# Locating a target effective electron mass among crystals that contain magnesium

Which of 10 crystals that contain magnesium has an effective electron mass of 0.16 mₑ, within 0.01 mₑ, was determined by calculating the effective electron mass of the candidates one by one with r2SCAN in the unnamed code. Below, the band gap known from earlier calculations is tabulated for each of the candidates.

| candidate | band gap (eV) |
|---|---|
| MgHgS2 (I-42d) | 1.70 |
| MgZn4S5 (I-4m2) | 2.89 |
| CaMg3C8 (Immm) | 2.39 |
| Mg2TeSe (R3m) | 2.38 |
| Mg2TiSnO6 (Pmm2) | 2.96 |
| Mg2GaCuSe4 (I-42m) | 1.43 |
| Mg4CdSe2S3 (R3m) | 2.70 |
| SrMgO4 (I422) | 3.20 |
| MgZnTeSe (Cc) | 2.37 |
| MgZnCdTe3 (P3m1) | 1.55 |

The choice of the next candidate was based on earlier results for crystals that contain magnesium, according to which a larger band gap is mostly accompanied by a larger effective electron mass.

The first candidate was SrMgO4, for which an effective electron mass of 0.87 mₑ was obtained.

The result lay above the target. Accordingly, a candidate with a smaller band gap was selected, namely Mg2GaCuSe4 (1.43 eV), which gave 0.17 mₑ.

This crystal is therefore the one that was sought, and the search was ended.